The question addressed here is at which biaxial strain in the (100) plane the strain normal to the plane of NiPdSiGe (P4mm) comes to 2.445 %, allowing a deviation of 0.300 %. Calculations with PBEsol, run in VASP, are used to answer it. Because runs are possible only at -1.6, -0.8, +0.8 and +1.6 %, any setting outside this list lies beyond what the data set can address.

The initial run is made at +0.8 % and gives -1.491 %.

The value so far was too low, and since a crystal that is stretched in a plane usually gets thinner across it, the search moved to -1.6 %, which gave 2.504 %.

This is within the tolerance of the target, so the search ended here after two runs.

Between the runs, exactly 2.445 % would correspond to about -1.565 %, as estimated by interpolation.